Our task is to locate the biaxial strain in the (100) plane that brings the band gap of Ti2N2O (Cmc2_1) to 2.364 eV, within 0.005 eV, by means of rSCAN calculations in VASP. The admissible settings for a run are -3, -2, -1 and 0 %. No other values can be treated.

Starting at -2 %, we obtain 2.444 eV. The value exceeds the target, but one run does not tell us which way to proceed. We therefore try -3 %, which gives 2.464 eV.

The last step went in the wrong direction, so the next run is made on the other side, at -1 %. It gives 2.405 eV. From a linear estimate based on the last two runs, the target should be reached at about +0.4 %. The run at 0 %, the nearest possible setting, gives 2.367 eV. The result is within the tolerance, so the target of 2.364 eV is met and no further runs are needed.